Worked exercise: using r2SCAN in the unnamed code, determine the biaxial strain in the (100) plane for which the volume per atom of Si3Ge (P2/m) equals 20.75 Å³ to within 0.04 Å³. It should be borne in mind that the computations are limited to -2.4, -1.6, -0.8 and 0 %.

A first calculation at -1.6 % yields 20.20 Å³.

It is known that stretching a crystal usually gives it more volume. With the present result too low, that points us towards -0.8 %, and the calculation there gives 20.47 Å³.

A straight line through the last two runs reaches the target at about +0.03 %. The nearest available setting is 0 %, which gives 20.73 Å³.

That result is close enough to the target of 20.75 Å³, and the search ends after three runs.